The question is which of 10 crystals of three elements has a band gap of 3.388 eV, within 0.200 eV. The band gap is calculated for one candidate at a time with PBE+D3 in Quantum ESPRESSO. Before these calculations, the structures had been relaxed with a different method, PBEsol.

The mean atomic mass is already known for every candidate, as listed below.

```
candidate  structure  mean atomic mass (u)
MgGeAs2        I-42d                 61.69
Si3PbC4         Amm2                 42.44
Au3SnBi2        C2/m                187.93
SrCaO2        P4/mmm                 39.92
KNa2Cl3         Immm                 31.90
Zn4SeS3         Amm2                 54.58
Zn3P2O8       P2_1/c                 29.70
Mg2SiO4       spinel                 20.10
Ga3As2P        I-4m2                 65.00
GaInN2           R3m                 53.14
```

In crystals of three elements, the mean atomic mass and band gap have tended to move in opposite directions in earlier results: a higher mean atomic mass mostly means a smaller band gap. That guides the search.

Starting with MgGeAs2, the calculated band gap is 0.729 eV.

The value is below the target. A crystal with a lower mean atomic mass is needed, so I took Mg2SiO4 (mean atomic mass of 20.10 u), and it gives 5.075 eV.

Fitting a straight line to the last two results suggests a mean atomic mass of about 36.24 u. Among the remaining candidates, SrCaO2 (39.92 u) is nearest, and it gives 3.347 eV.

This crystal matches the target within tolerance, which ends the search.